## Matching a chosen ionisation energy within films that contain silicon

Which of these 12 films that contain silicon comes to an ionisation energy of 6.1 eV within 0.1 eV? Candidates are taken one at a time, with r2SCAN calculations in VASP. These runs used structures relaxed previously with PBEsol.

The band gap of each candidate is known from earlier calculations:

```
candidate       crystal structure                    film  band gap (eV)
SiTe2(110)                  I-42d                  20.0 Å           1.13
SiC(110)              zinc blende         4.6 Å, H-capped           3.08
MgSiAs2(110)                I-42d                   8.4 Å           1.09
Al2SiGeO7(010)                 Cm                   3.9 Å           1.78
Si5Se2O8(001)                   –  9 Å, Se at the surface           2.86
SiGe4Sn(11-20)               P3m1         6.1 Å, H-capped           1.53
ZrSiO4(100)                 I-4m2                   7.4 Å           3.72
NbSi2C3(11-20)               P3m1                   6.3 Å           0.23
Si3C(100)                  Pmn2_1                   6.7 Å           0.21
Si2GeSnC2(010)                 Cm                   6.9 Å           0.38
LaNbSi2O8(100)              I-4m2                   6.9 Å           2.89
LaSi(010)                    Pnma                   4.0 Å           0.41
```

Earlier results for films that contain silicon show that those with a larger band gap mostly have a higher ionisation energy, which guides the choice here. We begin with SiGe4Sn(11-20). Its ionisation energy is calculated as 4.8 eV. The value falls short, so we pick Si5Se2O8(001), with a larger band gap of 2.86 eV. Result: 6.8 eV. Too high. Moving to a smaller band gap, we try Al2SiGeO7(010) (1.78 eV), which gives 6.0 eV. That matches the target of 6.1 eV. Search closed after three runs.